For ScAlN2 (P4/mmm), a mean nearest-neighbour distance of 2.1134 Å is wanted, within 0.0007 Å. The strain along [110] under uniaxial stress that gives it is found from LDA calculations in CP2K. Runs are possible only at 0, +1.2, +2.4 and +3.6 %.

At 0 %, a first value of 2.1279 Å is obtained.

Too high a value was returned by the first run. That run had been made at an extreme setting. For this reason the remaining candidates all lie on one side, and +1.2 % is taken next. The result is 2.1226 Å.

A straight line through the last two results points to about +3.3 %. The closest available setting, +3.6 %, gives 2.1130 Å.

The tolerance is met, so no further runs are needed.